**Picking one of the crystals that contain indium by its band gap**

Among 9 crystals that contain indium, find one with a band gap of 1.11 eV (tolerance 0.03 eV). Calculations: r2SCAN+D3(BJ) in GPAW, one candidate per run.

Each candidate's formation energy, from earlier calculations:

| candidate | formation energy (eV/atom) |
|---|---|
| In2AsP (P3m1) | -0.36 |
| InSbSe3 (C2/m) | -0.46 |
| AlGaIn2Te4 (P3m1) | -0.43 |
| InCuI4 (C2/m) | -0.66 |
| In8Te4Se3S (P3m1) | -0.54 |
| In4SeS3 (P-6m2) | -0.74 |
| In4TeSe2S (P3m1) | -0.61 |
| In4Bi2Te8Se (Cm) | -0.36 |
| Ga3InS4 (P3m1) | -0.80 |

Among crystals that contain indium, those with a higher formation energy have mostly had a smaller band gap in earlier results. That guides which candidate to try. InSbSe3 goes first and gives a band gap of 0.00 eV. As the value fell short of the target, Ga3InS4, whose formation energy is lower at -0.80 eV/atom, was calculated next and gave 1.75 eV. Linear estimate: the target sits at a formation energy near -0.68 eV/atom. Of the remaining candidates, InCuI4 (-0.66 eV/atom) is closest, giving 0.26 eV. By a linear estimate the target needs a formation energy of about -0.74 eV/atom. I ran In4SeS3 (-0.74 eV/atom), the nearest remaining, and got 1.12 eV. That is the one, so no further candidates need to be checked.